The aim is to identify, among 12 crystals of space group P4/nmm, one with a volume per atom of 17.1 Å³ (within 0.5 Å³), calculating candidates one after another with PBE in VASP 6.6.1. The table that follows gives the mean atomic mass of each candidate, known in advance.

```
candidate  mean atomic mass (u)
Li4C                        8.0
LaTaO                     112.0
ScSi5                      30.9
AlN                        20.5
PdGe                       89.5
TaPtCl                    137.2
GaSb                       95.7
AlAu2                     140.3
Nb5N                       79.8
CdMo                      104.2
CsLiIr                    110.7
CoSi                       43.5
```

Among crystals of space group P4/nmm, a higher mean atomic mass has mostly gone with a larger volume per atom in earlier results, and the choice of candidates follows this trend.

The search opens with CdMo, whose volume per atom comes out at 18.2 Å³. As the value is above the target, GaSb is chosen next for its lower mean atomic mass of 95.7 u, and it gives 25.8 Å³. This step, to GaSb, took the result away from the target despite the rule of thumb, and the mean atomic mass is therefore not all that matters. As the value is above the target, Li4C is chosen next for its lower mean atomic mass of 8.0 u, and it gives 13.4 Å³. From a straight line through the two most recent results, the target corresponds to a mean atomic mass of roughly 34.2 u. The nearest remaining candidate, ScSi5 (30.9 u), gives 17.9 Å³. Next, AlN is chosen, since its mean atomic mass of 20.5 u lies nearest to 26.8 u, where a straight line through the last two results meets the target. It gives 16.9 Å³. Hence this crystal is the one being looked for, and no further candidates need to be examined.